At which pressure does the density of ZrWSi2 (Pmmm) reach 8.927 g/cm³, within 0.020 g/cm³? We answer this with PET-OMat-S calculations in UPET. Runs can be performed at 0, 3, 6 and 9 GPa, but not at any intermediate setting.

We start at 3 GPa, which gives 8.619 g/cm³. The value we have is too low, and pressure raises the density. This places the next run at 6 GPa, which returns 8.767 g/cm³. Fitting a straight line to the last two runs gives about 9.2 GPa. Running at 9 GPa, the nearest setting, yields 8.916 g/cm³. This is within the tolerance, so the search ends here after three runs.